# Mg2C (antifluorite): volume per atom against strain along [001] under uniaxial stress

For Mg2C (antifluorite), the volume per atom should be 12.837 Å³, within 0.020 Å³. Which strain along [001] under uniaxial stress gives this? PET-MAD-S 1.6+D3(BJ) calculations in UPET 0.3.1 are used to find out. Runs are possible only at -3.6, -2.4, -1.2 and 0 %.

Start at 0 %. The result is 13.143 Å³. At this point the value is too high. The next setting follows from a known fact: stretching a crystal usually gives it more volume. So we take -2.4 %. This gives 12.824 Å³. The value lies within the tolerance, so we stop. Interpolation between the runs puts exactly 12.837 Å³ at about -2.30 %.